## Finding the pressure that gives Li2TaNbO6 (R-3) its target lattice parameter c

We want the pressure at which the lattice parameter c of Li2TaNbO6 (R-3) comes to 13.86 Å, give or take 0.01 Å. Calculations with PET-OMat-S in UPET should tell us. The choice is restricted to the settings we can actually run, which are 0, 2.5, 5 and 7.5 GPa.

First up is 0 GPa, giving 13.92 Å. So far the result is too high. We know that pressure usually shortens the lattice parameters, so that points to 5 GPa as the next setting. It gives 13.80 Å. A linear estimate from the last two points puts the target near 2.5 GPa, so we run the closest setting, 2.5 GPa, and get 13.86 Å. That result is within the tolerance, which wraps up the search after three runs.